At what biaxial strain in the (001) plane does the mean nearest-neighbour distance of MnSe2 (Pa-3) reach 2.4060 Å, within 0.0004 Å? This is determined by calculations with PBEsol in the unnamed plane-wave code. Only the settings 0, +1, +2 and +3 % are available for runs.

At 0 %, the first calculation yields 2.3976 Å. It is known that stretching a crystal usually moves its atoms apart. With the current value too low, this points to +2 % as the next setting, which gives 2.4039 Å.

A linear estimate through the two latest runs gives about +2.7 %. The run at the nearest setting, +3 %, yields 2.4063 Å. This is within the tolerance, and the search ends here.